There are 9 crystals of space group P6_3mc that contain nitrogen to choose from. We want one whose formation energy is −0.80 eV/atom, within 0.06 eV/atom, and we calculate one candidate at a time with PET-OMat-S in UPET 0.3.1. Before we begin, it helps to see what is known. Earlier calculations give the following mean nearest-neighbour distances for the candidates.

| candidate | mean nearest-neighbour distance (Å) |
|---|---|
| AgPbN | 2.42 |
| Al5C3N | 1.94 |
| Ga5C3N | 1.99 |
| Sc2BN3 | 1.83 |
| AgSnN | 2.37 |
| AlGa2N3 | 1.93 |
| TaNbCN | 2.20 |
| AlIn3N4 | 2.01 |
| In5C3N | 2.22 |

Among crystals of space group P6_3mc that contain nitrogen, a larger mean nearest-neighbour distance has mostly gone with a higher formation energy in earlier results. This helps us decide which candidate to try.

We begin with Sc2BN3. Its formation energy comes out as −1.00 eV/atom. We are below the target, so the next crystal should have a larger mean nearest-neighbour distance. AlGa2N3 fits, with 1.93 Å, and gives −0.83 eV/atom. The result lies within the tolerance, so we have found the crystal we wanted after two runs.